**Adjusting biaxial strain in the (100) plane to reach a target strain normal to the plane in Si3GeSeN4O (P1)**

We want the biaxial strain in the (100) plane at which Si3GeSeN4O (P1) has a strain normal to the plane of -0.4 %, with a tolerance of 0.1 %. Each run is a CHGNet 0.3.0+D3(BJ) calculation in the chgnet package. Runs can be done at -1.5, -0.75, +0.75 and +1.5 %, and at no other setting.

Run 1 is at -1.5 % and gives 0.9 %. At this point the result is too high. It is known that a crystal that is stretched in a plane usually gets thinner across it. Applying this, the next setting is +0.75 %, and the run gives -0.4 %. The result meets the target of -0.4 % within the tolerance. The search stops here.